Finding the strain along [010] under uniaxial stress that gives LaCuS2 (P2_1/c) a chosen minimum direct gap

For LaCuS2 (P2_1/c), the minimum direct gap depends on the strain along [010] under uniaxial stress. The search seeks a minimum direct gap of 2.210 eV, within 0.008 eV. The calculations use VASP with HSE06. Structure relaxation was done earlier, with PBEsol. The possible settings are -2, -1, 0, +1 and +2 %. Values between them were not calculated.

A first calculation at −2 % yields 2.287 eV. A result that is too high at an extreme setting leaves settings on one side only. The search therefore continued with 0 %. This run gave 2.212 eV. The value is within the tolerance of the target, so the search stopped.